Target: a volume per atom of 25.103 Å³ within 0.100 Å³ for Mg3Sb2 (P-3m1). Variable: pressure. Calculations: PET-MAD-S 1.6, UPET. The admissible settings are 0, 1, 2, 3 and 4 GPa, and no others.

Starting at 0 GPa: 26.101 Å³. Result so far: too high. Known relation: pressure lowers the volume per atom. Next setting accordingly: 2 GPa. Value: 25.037 Å³.

This is within the tolerance, and the search ends. Interpolation between the runs places exactly 25.103 Å³ at about 1.88 GPa.